The biaxial strain in the (010) plane is varied until the calculated minimum direct gap of Mg2ZnO3 (Immm) comes within 0.01 eV of 3.72 eV. All runs use PBE in FLEUR MaX-R8.1. Before these calculations, the structures had been relaxed with PBEsol. Calculations can be carried out only at the following settings: -2.4, -1.6, -0.8 and 0 %.

At 0 %, the first run yields 3.61 eV. The value from the first run was too low, and that run already used an extreme setting. So the search can only go one way. -0.8 % comes next and gives 3.68 eV. The straight line through the two most recent points crosses the target at about -1.26 %. A run at -1.6 %, the nearest available setting, gives 3.72 eV. This result lies within the tolerance, and the search ended.